For TaNbN2 (Pm), the volume per atom depends on the biaxial strain in the (001) plane. Runs with PBE in VASP find the biaxial strain in the (001) plane that gives 11.262 Å³, within 0.030 Å³. The choice of setting is limited to -2, -1, 0, +1 and +2 %.

The first run, at -2 %, gives 10.628 Å³. The value so far is too low. Since stretching a crystal usually gives it more volume, the next setting is -1 %. It gives 10.785 Å³.

The last two runs define a straight line. It meets the target near +2.0 %. The closest setting is +2 %, which gives 11.261 Å³. The target 11.262 Å³ is met within the tolerance. The search ends here.